Calculations at the DD-r2SCANH level with the unnamed plane-wave code were used to find the biaxial strain in the (100) plane for which the minimum direct gap of Mg2AlCuSe4 (I-42m) equals 3.289 eV to within 0.009 eV. The atomic positions and cell parameters had been optimized with HSE06 before these calculations were performed. No runs are possible at settings other than -3, -1.5, 0, +1.5 and +3 %.

The first calculation, performed at 0 %, yielded 3.264 eV. The value was too low. To establish the direction of the change, a further run was carried out at +1.5 %, which gave 3.218 eV.

A linear estimate from the previous two runs suggests -0.8 %. Accordingly, -1.5 % was chosen as the nearest available setting, yielding 3.293 eV. The deviation from the target of 3.289 eV is smaller than the tolerance, and the search was stopped at this point.